At which share of Se replaced by Te does the density of states near the Fermi level of PtSnSe2S2 (P3m1) reach 0.377 states/eV per atom, within 0.005 states/eV per atom? Calculations with LDA in SIESTA answer this. The structures come from an earlier relaxation with PBE+D3(BJ). Runs can only be done at 37.5, 50, 87.5 and 100 %.

Starting at 100 %, the calculation gives 0.390 states/eV per atom. An end setting was tried first, and the value it gave lies above the target. The remaining candidates are therefore all on one side. 87.5 % is next and yields 0.378 states/eV per atom. This result is close enough to the target, so no further run is needed.